Which of these 13 crystals of space group C2/m has a formation energy of −1.1097 eV/atom, within 0.0900 eV/atom? We calculate the formation energy with PBEsol in GPAW 26.7.0, one candidate at a time. For every candidate we already know the mean atomic mass, as the following table shows.

| candidate | mean atomic mass (u) |
|---|---|
| HfTa4C5 | 96 |
| ZrMnAu | 114 |
| Ge4Sn | 82 |
| Na4Cr2NiPdF14 | 29 |
| ZrNb2Ga9 | 75 |
| FeNi4 | 58 |
| Bi4SbIO4 | 115 |
| TiNbGa6 | 70 |
| ZrTi5N6 | 35 |
| HgGeO3 | 64 |
| BaSr3F8 | 46 |
| SbTeSe | 109 |
| Pb6C5 | 118 |

We can use what is known about crystals of space group C2/m. In earlier results, those with a higher mean atomic mass mostly had a higher formation energy, and we choose the next candidate accordingly.

We begin with Ge4Sn, which gives 0.0261 eV/atom.

Since we are above the target, we move to a lower mean atomic mass. The candidate is HgGeO3 (64 u), and it gives −1.0833 eV/atom.

This crystal is the one we were looking for, since its result lies within the tolerance of the target.